Finding the pressure that gives NaSbF6 (Fm-3m) the wanted band gap

To find at which pressure the band gap of NaSbF6 (Fm-3m) comes to 5.463 eV, within 0.020 eV, we ran calculations with PBE in Quantum ESPRESSO. The crystal structures had been relaxed with r2SCAN before these calculations were run. Calculations can be run only at the following settings: 0, 2.5, 5 and 10 GPa.

The search begins at 0 GPa. The result is 5.276 eV. The starting setting sat at the edge of what is available, and the value it produced is too low. That leaves only settings on one side. Running 5 GPa next gives 5.532 eV. A linear estimate from the last two runs puts the target at about 3.7 GPa. We run the nearest available setting, 2.5 GPa, and get 5.409 eV. Between 2.5 GPa and 5 GPa, two adjacent settings, the result passes through 5.463 eV, yet neither setting lands within the tolerance. The closest result is 5.409 eV, from 2.5 GPa. A linear estimate places 5.463 eV at roughly 3.6 GPa.